# Setting the longitudinal speed of sound of Na2HgO2 (I4/mmm) by adjusting the biaxial strain in the (001) plane

The aim is to find the biaxial strain in the (001) plane giving Na2HgO2 (I4/mmm) a longitudinal speed of sound of 3.75 km/s, accurate to 0.02 km/s. Each run is a PBEsol calculation in Quantum ESPRESSO. Only the settings -4.5, -3, -1.5 and 0 % are available for runs.

At -4.5 %, the first value obtained is 3.97 km/s. The first setting tried sits at the edge of the range, and the result was too high. Only settings on one side are left to try. -3 % comes next and yields 3.86 km/s. On a straight line through the two most recent points, the target would be met at about -1.5 %. The closest available setting, -1.5 %, gives 3.75 km/s. This meets the target of 3.75 km/s within the tolerance, so no further runs are needed.